You want to know which of 12 crystals that contain phosphorus comes to a band gap of 1.4 eV, give or take 0.1 eV. I work through them one at a time with LAK in VASP 6.6.1. Earlier calculations give the formation energy for each candidate, listed below.

| candidate | structure | formation energy (eV/atom) |
|---|---|---|
| Al2AsP | R3m | -0.6629 |
| VWPC | R3m | -0.2354 |
| GaIn2AsP2 | P3m1 | -0.4429 |
| InP | wurtzite | -0.4676 |
| NaPCO | R3m | -0.6300 |
| V2SiP2S2 | P-6m2 | -0.3334 |
| Ca2LaPC | P4mm | -0.5915 |
| MoP | NiAs type | -0.5686 |
| CsZnP | P-6m2 | -0.5694 |
| AlIn2AsP2 | P3m1 | -0.5017 |
| In2AsP | Cm | -0.4498 |
| In5As4P | I-4m2 | -0.4539 |

Among crystals that contain phosphorus, a higher formation energy mostly goes with a smaller band gap, according to earlier results. That guides which candidate I try. I start with In2AsP, which gives 0.8 eV. Since the result lies below the target, I pick AlIn2AsP2, whose formation energy is lower at -0.5017 eV/atom. It gives 1.3 eV. This meets the target 1.4 eV within the tolerance, and the search ends with this crystal.